Suppose we need a crystal with a minimum direct gap of 5.87 eV, within 0.20 eV, and we have 9 crystals of space group C2/m that contain chlorine to choose from. The minimum direct gap is calculated with r2SCAN+rVV10 in VASP 6.6.1, one candidate at a time. Before these calculations, the crystal structures had already been relaxed with a different method, PBE+D3(BJ).

Before calculating anything, we collect the known mean atomic mass of every candidate in a table.

```
candidate    mean atomic mass (u)
InAuCl4                      75.6
GaAuCl4                      68.1
YCl3                         48.8
AlCl3                        33.3
AlAuCl4                      61.0
MgCdCl4                      46.4
Mg2BrCl3                     39.1
Cd3Bi2S2Cl8                  73.5
Zn3Bi2S2Cl8                  64.1
```

To choose among the candidates, we rely on earlier results for crystals of space group C2/m that contain chlorine. In those, a higher mean atomic mass has mostly been accompanied by a smaller minimum direct gap. To get started, we calculate AlAuCl4 and obtain 2.20 eV. The result is too low. Following our rule, we turn to AlCl3, which has a lower mean atomic mass of 33.3 u, and obtain 5.85 eV. That is close enough to 5.87 eV, which makes this crystal the one we wanted. We needed two runs to find it.